At which pressure does the lattice parameter c of Ti (hcp) come to 4.635 Å, within 0.003 Å? Calculations with MEAM, performed in LAMMPS, are used to answer this. Calculations are available only at the following settings: 0, 1.5, 3 and 4.5 GPa.

The search begins at 0 GPa, which gives 4.693 Å. The value so far is too high. Since pressure usually shortens the lattice parameters, the next run uses 1.5 GPa, which gives 4.673 Å. From a straight line through the previous two points, the target should be reached at roughly 4.4 GPa. The next run, at 4.5 GPa, gives 4.636 Å. The result is close enough to the target, and the search stops after three runs.